Which of 9 crystals that contain antimony reaches an effective electron mass of 0.16 mₑ, within 0.01 mₑ? PBE+D3(BJ) calculations in VASP 6.6.1 test one candidate at a time. Earlier calculations already provide the band gaps of the candidates, shown here:

| candidate | band gap (eV) |
|---|---|
| BiSbSe2S (R3m) | 0.38 |
| Bi3SbTe3Se2S (Cm) | 0.34 |
| SbSeI (Pnma) | 1.31 |
| BiSbI6 (R3) | 2.13 |
| Bi5Sb3Se12 (Pm) | 0.81 |
| Sb2SeSI2 (Pmn2_1) | 1.43 |
| Bi3SbS6 (R3m) | 0.44 |
| SbAsS2I2 (P2_1/m) | 0.93 |
| AlB5Sb3N3 (C2) | 0.47 |

For crystals that contain antimony, earlier results suggest that the effective electron mass is mostly larger where the band gap is larger, so the choice follows the band gap.

Starting with BiSbSe2S, the calculated effective electron mass is 0.26 mₑ.

To come down, the next choice is Bi3SbTe3Se2S, whose band gap of 0.34 eV is smaller. It gives 0.17 mₑ.

This crystal fits the target, so the search stops here.